Using PBEsol in VASP 6.6.1, I calculate the bulk modulus of one candidate at a time, looking among 13 crystals of space group P4_2/mnm for a value of 88.21 GPa within 6.00 GPa. Known formation energies from earlier calculations, one per candidate:

```
candidate	formation energy (eV/atom)
ZnS	-0.764
SiO2	-2.823
AlAs	-0.365
CdO	-0.998
GaN	-0.570
ZrO2	-3.494
AlN	-1.482
Ta2ZnO6	-2.607
GeO2	-1.789
ZnO	-1.458
NiF2	-1.636
BeO	-2.826
GaP	-0.319
```

Among crystals of space group P4_2/mnm, a higher formation energy has mostly gone with a lower bulk modulus in earlier results. This guides which candidate I try next. The search begins with ZnO, with a bulk modulus of 132.48 GPa. That is too high, so I turn to a crystal with a higher formation energy: CdO, at −0.998 eV/atom. It gives 91.49 GPa. This is the crystal I was looking for, so the search ends here.